The search concerned Hf2VN3 (P-3m1): at which biaxial strain in the (11-20) plane would its in-plane stress be -12.484 GPa, within 1.000 GPa? It was carried out with MACE-MPA-0 in MACE. No settings other than -2.4, -1.2, +1.2 and +2.4 % could be used for the runs.

At +1.2 %, the first calculation yielded 5.021 GPa. The value obtained so far was too high. Since more stretching needs more tensile stress, the next run used -1.2 %, which gave -5.728 GPa. A straight line through the last two runs reached the target at about -2.7 %. The nearest available setting was -2.4 %, which gave -12.207 GPa. The result was therefore close enough to the target of -12.484 GPa, and no further runs were made.